Adjusting the strain along [0001] under uniaxial stress to bring AlIn6Sb7 (R3m) to a target density

At what strain along [0001] under uniaxial stress does the density of AlIn6Sb7 (R3m) reach 5.542 g/cm³, within 0.006 g/cm³? To be settled by PET-OMAD-S calculations in UPET. Only -2, -1, 0, +1 and +2 % can be run, and nothing else is available.

At 0 % the result is 5.504 g/cm³. -2 % next, because the value is too low and stretching a crystal usually lowers its density. Result: 5.560 g/cm³. From a linear estimate the target lies at about -1.4 %. The run at -1 %, as near as is available, gives 5.531 g/cm³. The target of 5.542 g/cm³ lies between the results of the neighbouring settings -2 % and -1 %. Both fall outside tolerance, so the search stops here. -1 % is the nearer, at 5.531 g/cm³. A straight line between them meets the target at roughly -1.4 %.